**Finding the strain along [001] under uniaxial stress at which FeCo (CsCl type) reaches a given magnetocrystalline anisotropy energy**

At which strain along [001] under uniaxial stress does FeCo (CsCl type) have a magnetocrystalline anisotropy energy of 0.005 meV/atom, within 0.002 meV/atom? The calculations below, done with PBEsol in VASP 6.6.1, answer this. Settings other than -0.8, 0, +0.8 and +1.6 % cannot be run.

I started at 0 %, which gives 0.000 meV/atom. Since the result is too low and a single run shows no direction, I ran -0.8 % next. It gives -0.005 meV/atom. Drawing a straight line through the last two results puts the target near +0.80 %. I ran the nearest setting, +0.8 %, and got 0.009 meV/atom. Between the neighbouring settings 0 % and +0.8 %, the result crosses 0.005 meV/atom, but neither one is within the tolerance. So no available setting meets the target. The closest result is 0.009 meV/atom, from +0.8 %. Linear interpolation puts 0.005 meV/atom at about +0.44 %.